### Share of Zn replaced by Mg needed for a chosen Young's modulus in Zn2SnO4 (spinel)

At which share of Zn replaced by Mg does the Young's modulus of Zn2SnO4 (spinel) reach 130.47 GPa, within 2.00 GPa? We answer this with MACE-MPA-0 calculations in MACE. We can only run the calculations at 0, 25, 50, 75 and 100 %.

We start at 75 %. The result is 167.40 GPa. That is too high. We need a second point to see the trend and choose 100 %. The result is 176.37 GPa. Going this way does not help. At 25 %, on the other side, the result is 143.77 GPa. The change was in the right direction but too small. A run further on, at 0 %, gives 131.85 GPa. The result meets the tolerance. We stop here.